# Adjusting strain along [100] under uniaxial stress to bring TaNbMo2 (P2/m) to a target density

Question: at which strain along [100] under uniaxial stress does the density of TaNbMo2 (P2/m) reach 11.456 g/cm³, within 0.005 g/cm³? I answer it with PET-MAD-S 1.6 calculations in UPET. The settings available to me are 0, +1.2, +2.4 and +3.6 %, and no others.

I start at 0 %, which gives 11.528 g/cm³. The last result is too high, and stretching a crystal usually lowers its density. I therefore chose +1.2 % as the next setting. Result: 11.490 g/cm³. A straight line through the last two runs reaches the target at about +2.3 %. The nearest available setting is +2.4 %, which gives 11.456 g/cm³. That is within the tolerance, so I stop here after three runs.